The question is which biaxial strain in the (100) plane gives CoPdSi2 (P2_1) a volume per atom of 12.353 Å³, within 0.020 Å³. It was answered by calculations with r2SCAN in VASP 6.6.1. Bear in mind that we can only look at 0, +1, +2 and +3 %, since those are the settings for which runs can be done here.

The search begins at 0 %, which gives 12.245 Å³.

The value so far is too low. Since stretching a crystal usually gives it more volume, the next setting to try is +1 %, which gives 12.340 Å³. That is close enough to the target of 12.353 Å³, and the search ends.